The biaxial strain in the (010) plane at which Mg2GaAgSe4 (Pmn2_1) reaches the wanted volume per atom

In this part we want to find the biaxial strain in the (010) plane at which the volume per atom of Mg2GaAgSe4 (Pmn2_1) reaches 25.6 Å³, within 0.1 Å³. To answer this we ran calculations with r2SCAN in VASP. Our choice was restricted to the settings we could actually run, which were 0, +1.2, +2.4 and +3.6 %.

The first run, at +2.4 %, gives 26.2 Å³.

Our current value is too high. From physics we expect that stretching a crystal usually gives it more volume. Following that, we chose +1.2 %, and it gave 25.9 Å³.

From a straight line through the last two runs we expect the target at about 0.0 %. The nearest setting is 0 %, giving 25.6 Å³.

That lies within the tolerance of the target, so no more runs are needed.

Below is a table of all the runs mentioned above, kept in the order in which they were run.

```
strain (%)  volume per atom (Å³)
2.4                         26.2
1.2                         25.9
0                           25.6
```